This search looks for the biaxial strain in the (0001) plane that gives SiC (P6_3mc) a band gap of 3.059 eV, within 0.010 eV. Each run is a calculation with G0W0@PBE in VASP. The geometries used here were relaxed in advance with PBE. Runs were possible at a fixed set of values, namely -2.4, -1.6, -0.8 and 0 %.

We start at -0.8 %. The result is 3.008 eV. So far the value is too low. To learn which way to move, we also run at -2.4 %. That gives 2.872 eV. The last two runs define a straight line. It hits the target at roughly -0.20 %. At 0 %, the nearest setting, the value is 3.063 eV. That counts as a match for 3.059 eV. The search stops after three runs.

The table below lists every run described above, in the order in which it was made.

| strain (%) | band gap (eV) |
|---|---|
| -0.8 | 3.008 |
| -2.4 | 2.872 |
| 0 | 3.063 |